The target is a substitution energy of 1.33 eV, within 0.20 eV. The candidates are 13 bismuth-doped crystals. They are calculated one after the other with MACE-MPA-0+D3(BJ) in MACE.

For each candidate, the change in volume per atom is known from earlier calculations. The table shows these values.

| candidate | crystal structure | defect | change in volume (%) |
|---|---|---|---|
| Ga2CdSe4 | I-4 | Bi-doped, cell of 35 atoms | 1.369 |
| Si3Ge3N8 | R3 | Bi-doped, cell of 28 atoms | 4.909 |
| WMoSe2S2 | P-6m2 | Bi-doped, cell of 24 atoms | 4.006 |
| Sb2As2Te3Se3 | R3m | Bi-doped, cell of 30 atoms | -0.677 |
| Zn2CdHgSe2S2 | Pm | Bi-doped, cell of 32 atoms | 0.477 |
| GaInTeSe | P3m1 | Bi-doped, cell of 32 atoms | 1.102 |
| MgGa2O4 | spinel | Bi-doped, cell of 28 atoms | 5.330 |
| Sb2Te2S | P1 | Bi-doped, cell of 30 atoms | 0.804 |
| HfSn3S8 | Cm | Bi-doped, cell of 24 atoms | 1.385 |
| Te6Br2O11 | Cmcm | Bi-doped, cell of 38 atoms | 0.833 |
| W2SeS3 | C2/m | Bi-doped, cell of 24 atoms | 4.127 |
| WMo2S6 | Cm | Bi-doped, cell of 27 atoms | 3.200 |
| GaSe | R3m | Bi-doped, +2% biaxial strain in the (0001) plane, cell of 28 atoms | 0.521 |

Earlier results for bismuth-doped crystals show that a larger change in volume per atom mostly goes with a higher substitution energy. This guides the choice among these candidates. We start with Bi-doped Sb2Te2S, which gives -0.19 eV. Below target. We move to a larger change in volume per atom and calculate Bi-doped HfSn3S8, at 1.385 %. This gives 1.18 eV. Its result lies within the tolerance of the target value, 1.33 eV. This crystal is the one sought.